### Matching a wanted volume per atom within a set of crystals of space group Pm that contain silicon

Which of 10 crystals of space group Pm that contain silicon has a volume per atom of 16.57 Å³, within 0.20 Å³? We calculate the volume per atom for one candidate at a time, with SevenNet-l3i5 in SevenNet 0.13.0. For each candidate we already know the mean atomic mass:

```
candidate	mean atomic mass (u)
NbSi5SnC5	34.3
HfSi5N8	30.8
Ni3Pd2PtSi2	80.0
Pd4SiGe3	84.0
SiGe2Sn3N8	45.8
Pd2PtRuSi4	77.7
Zr4PdPt3Si4	97.4
NiRuSiGe	65.1
Si2GeSnO8	31.3
NiPd3Pt2Si3	94.7
```

For crystals of space group Pm that contain silicon, earlier results link mean atomic mass and volume per atom. Where the mean atomic mass is higher, the volume per atom is mostly larger too. This helps us pick candidates.

1. The first candidate is NiPd3Pt2Si3. Its volume per atom comes out as 14.03 Å³.
2. Too low. We need a higher mean atomic mass, so we take Zr4PdPt3Si4 (97.4 u). It gives 16.64 Å³.

This is the crystal we want. It took two runs to find it.